**Tuning the volume per atom of Sn (diamond) by pressure**

To establish the pressure at which the volume per atom of Sn (diamond) equaled 34.576 Å³ to within 0.080 Å³, a series of PBE+D3(BJ) calculations was run in CP2K. Only the settings 0, 0.5, 1, 1.5 and 2 GPa were available for the calculations.

The starting point was 0 GPa, with a result of 35.869 Å³. The result was too high, so the next setting was taken on the side indicated by the relation that pressure lowers the volume per atom. 0.5 GPa was then calculated, giving 35.397 Å³. Drawing a straight line through the last two points gave an estimate of about 1.37 GPa. The nearest available setting was 1.5 GPa, which gave 34.555 Å³. This met the target of 34.576 Å³ within the tolerance, completing the search after three runs.